This page records a search among 10 crystals that contain lead for a maximum zone-centre phonon frequency without LO shift of 187 cm⁻¹, with a tolerance of 20 cm⁻¹. Each candidate is calculated in turn with PBEsol in Quantum ESPRESSO. We already have the mean atomic mass for all the candidates. It is given in the table below.

```
candidate	mean atomic mass (u)
BaNb2PbO6 (Fm-3m)	62.63
Li3Pb (Fm-3m)	57.00
ZnPbS2 (Pmmn)	84.17
PbBr2 (rutile)	122.34
Pb3PN (Pm-3m)	133.32
TaNi2Pb (Heusler)	126.38
YZnPb (half-Heusler)	120.50
ZrTiPb2O6 (R3m)	64.95
Na2LiPb (F-43m)	65.03
BaPbO3 (cubic perovskite)	78.51
```

Among crystals that contain lead, a higher mean atomic mass has mostly gone with a lower maximum zone-centre phonon frequency without LO shift in earlier results. We use this to choose the next candidate. We start with ZrTiPb2O6, which gives 795 cm⁻¹. Since the value is too high, a crystal with a higher mean atomic mass comes next. That is Pb3PN, at 133.32 u, and it yields 103 cm⁻¹. The linear estimate from the last two results is a mean atomic mass of about 125.02 u. The closest remaining candidate is TaNi2Pb, at 126.38 u, which gives 158 cm⁻¹. The last two results, taken on a straight line, reach the target at a mean atomic mass of approximately 122.72 u. The candidate closest to this value is PbBr2 (122.34 u), for which the result is 150 cm⁻¹. For PbBr2, the result moves away from the target, which the rule of thumb did not lead us to expect. Other factors besides the mean atomic mass must play a part, so the search goes on. Since the value is too low, a crystal with a lower mean atomic mass comes next. That is YZnPb, at 120.50 u, and it yields 176 cm⁻¹. This is the crystal we were looking for, so the search ends here.